**Target Fermi velocity for Si2GeC (P-4m2): search over the strain along [110] under uniaxial stress**

The Fermi velocity of Si2GeC (P-4m2) is to be brought to 5.50 ×10⁵ m/s, within 0.02 ×10⁵ m/s, by choice of the strain along [110] under uniaxial stress. Runs at several settings are calculated with PBEsol in Quantum ESPRESSO. The runs are restricted to -2.4, -1.6, -0.8 and 0 %.

A first run at -1.6 % gives 5.40 ×10⁵ m/s.

The value is too low. Since the direction is not yet known, -2.4 % is tried next, and 5.50 ×10⁵ m/s is obtained. Since the tolerance is satisfied, the search stops at this point, after two runs.